We search 11 crystals of the NiAs type for an elastic constant C13 of 230.35 GPa, with a tolerance of 7.00 GPa. Candidates are calculated one by one using PET-OMat-S in UPET.

The following table gives the mean nearest-neighbour distance of the candidates, taken from earlier calculations.

\begin{tabular}{lr}
\hline
candidate & mean nearest-neighbour distance (Å) \\
\hline
MoN & 2.179 \\
NiS & 2.375 \\
WN & 2.201 \\
AuBi & 2.933 \\
PtSb & 2.797 \\
ZrTe & 2.936 \\
ScTe & 2.962 \\
ZnCo & 2.571 \\
CoPt & 2.649 \\
ScSe & 2.762 \\
AlAg & 2.816 \\
\hline
\end{tabular}

Earlier results for crystals of the NiAs type suggest a rule. Those with a larger mean nearest-neighbour distance mostly show a lower elastic constant C13, and this steers the choice.

The search begins with CoPt, which gives 115.68 GPa. This is too low, so the next candidate has a smaller mean nearest-neighbour distance: MoN, with 2.179 Å. It gives 233.15 GPa. This is the crystal the search was looking for.